This entry records a search among 13 crystals that contain iridium for one with a density of 14.913 g/cm³, to within 0.300 g/cm³. Candidates are calculated one after another using PBEsol in VASP. For all candidates, the mean atomic mass is available in advance. The values are as follows.

```
candidate      structure  mean atomic mass (u)
VIr                 Cmmm                121.58
AlPt2Ir2As          P4mm                146.08
TiIr4RuW2           Pmm2                160.69
LaIrP             I4_1md                120.70
IrSbSe             P2_13                130.98
PdPtIr2Si2Ge2         Pm                110.92
TiNbIr6            P-6m2                161.76
ScAl3Ir4           Im-3m                111.85
AlCoIrW             P4mm                115.49
Co2PtIr             C2/m                126.29
TaNbIr6            P-6m2                178.40
ZnIr2B2           I4/mmm                 94.29
IrSbS              P2_13                115.35
```

In earlier work on crystals that contain iridium, crystals with a higher mean atomic mass have mostly shown a higher density. The next candidate is chosen with this in mind.

The first calculation, for ScAl3Ir4, yielded 13.227 g/cm³. As the value is too low, the search moved to a higher mean atomic mass, choosing Co2PtIr (126.29 u). The calculation gave 16.391 g/cm³. Drawing a straight line through the previous two results pointed to a mean atomic mass of about 119.54 u. Among those left, LaIrP (120.70 u) was closest. Its result was 9.978 g/cm³. The straight line through the two latest results met the target at a mean atomic mass of about 125.00 u, and VIr, at 121.58 u, was the nearest candidate left. It gave 15.090 g/cm³. The result matches the target of 14.913 g/cm³, so this is the crystal that was looked for. The search took four runs.